### Search over pressure for a target mean nearest-neighbour distance in Al4Te2SeS (P3m1)

Search log for Al4Te2SeS (P3m1): which pressure gives a mean nearest-neighbour distance of 2.511 Å, with a tolerance of 0.001 Å? Each point is a PBE+D3(BJ) calculation in VASP 6.6.1. Only 0, 0.5, 1 and 2 GPa are available as settings for the runs.

At 0 GPa, the first calculation returns 2.517 Å.

Result too high at this point. It is known that pressure usually brings the atoms closer together. Following that, 1 GPa was tried and gave 2.505 Å.

A straight line through the last two runs reaches the target near 0.50 GPa. The nearest available setting is 0.5 GPa, which gives 2.511 Å.

That is within tolerance, so the search stops here.